Selection of a crystal from crystals that contain zirconium by its density of states near the Fermi level

We search among 8 crystals that contain zirconium for a crystal with a density of states near the Fermi level of 1.0 states/eV per atom, within 0.1 states/eV per atom. We calculate the density of states near the Fermi level for one candidate at a time with BLYP in SIESTA. A preceding relaxation with r2SCAN provides the crystal structures used here. We list the known mean atomic mass of the candidates below.

```
candidate          mean atomic mass (u)
ZrTi2TaSi4 (Pmmm)                  60.0
Zr2Fe (I4/mcm)                     79.4
ZrHfTi2Si4 (Pmmm)                  59.7
ZrTi2N3 (P-3m1)                    38.2
ZrHf2TiSi4 (Pm)                    76.1
Zr2Ni (I4/mcm)                     80.4
ZrTi2NbSi4 (Pmm2)                  49.0
Zr2Nb4C3 (P-3m1)                   65.6
```

We select candidates using earlier results for crystals that contain zirconium, in which a higher mean atomic mass mostly accompanies a higher density of states near the Fermi level.

We start with ZrTi2NbSi4 and obtain a density of states near the Fermi level of 0.6 states/eV per atom. A higher mean atomic mass should raise the result, so we calculate ZrHf2TiSi4, with 76.1 u, and find 0.3 states/eV per atom. ZrHf2TiSi4 departs from the expected trend and moves the value away from the target. Other factors than the mean atomic mass play a role, and the search continues. A higher mean atomic mass should raise the result, so we calculate Zr2Ni, with 80.4 u, and find 1.0 states/eV per atom. The crystal thus meets the target of 1.0 states/eV per atom, and no further candidate is needed.